# Search among crystals that contain titanium for a specified density of states near the Fermi level

We sought, among 11 crystals that contain titanium, a crystal with a density of states near the Fermi level of 0.579 states/eV per atom, within 0.030 states/eV per atom. The density of states near the Fermi level was calculated for one candidate at a time with PBE in VASP. For reference, the values of volume per atom obtained in earlier calculations are summarised below for all candidates.

| candidate | volume per atom (Å³) |
|---|---|
| Ti2ZnPd (P4/mmm) | 15.77 |
| TiGe2 (I4/mmm) | 16.41 |
| Ti6AlInC2 (P4/mmm) | 14.95 |
| TiTaAg2 (P4/mmm) | 17.40 |
| Ti2TaNi3Ge3 (Amm2) | 14.16 |
| Hf2Ti3C2N3 (I4/mmm) | 10.88 |
| Ti2NiCuO6 (R3) | 10.34 |
| ZrTiTa2Si4 (Pmmm) | 16.12 |
| ZrTiH2 (Pmmm) | 11.57 |
| TiTaCo2 (Pmm2) | 13.74 |
| TiAg (WC type) | 17.28 |

Earlier results for crystals that contain titanium show that those with a larger volume per atom mostly have a higher density of states near the Fermi level, and this trend was used to guide the choice of candidates. Starting with TiTaAg2, the calculated density of states near the Fermi level is 0.943 states/eV per atom. As the result exceeds the target, we turned to Ti6AlInC2, whose volume per atom is smaller (14.95 Å³). The calculated value is 0.648 states/eV per atom. The last two results, connected by a straight line, point to a volume per atom of around 14.38 Å³. Of those remaining, Ti2TaNi3Ge3 lies nearest at 14.16 Å³ and yields 0.562 states/eV per atom. This is the crystal sought, identified after three runs.